Among 13 crystals of space group R3c, one is to be found whose formation energy equals -1.293 eV/atom within a tolerance of 0.090 eV/atom. The candidates are calculated one after another, with PBE in GPAW.

Values of mean atomic mass, already available for all candidates, are listed here.

```
candidate  mean atomic mass (u)
AlGaSe3                    66.7
MnGeSe3                    72.9
CoSnO3                     45.1
MgHfO3                     50.2
LiNbS3                     39.2
Ag3BiSe3                  109.9
AlGaS3                     38.6
LaGaSe3                    89.1
AlGaO3                     28.9
CrRuO3                     40.2
ZrFeO3                     39.0
PbGeO3                     65.6
ScGaS3                     42.2
```

Earlier results for crystals of space group R3c show a tendency for a higher mean atomic mass to go with a higher formation energy, and this tendency guides the search. The first candidate is CoSnO3, and its formation energy is found to be -1.174 eV/atom. The value lies above the target. A candidate with a lower mean atomic mass is therefore needed, and ScGaS3, with 42.2 u, is calculated, giving -1.179 eV/atom. As the result is too high, ZrFeO3 is taken next, its mean atomic mass of 39.0 u being lower. The calculation gives -2.340 eV/atom. Since the result falls short of the target, the next candidate should have a higher mean atomic mass. CrRuO3 is chosen (40.2 u), and -1.314 eV/atom is obtained. This crystal is therefore the one sought, and the search is ended.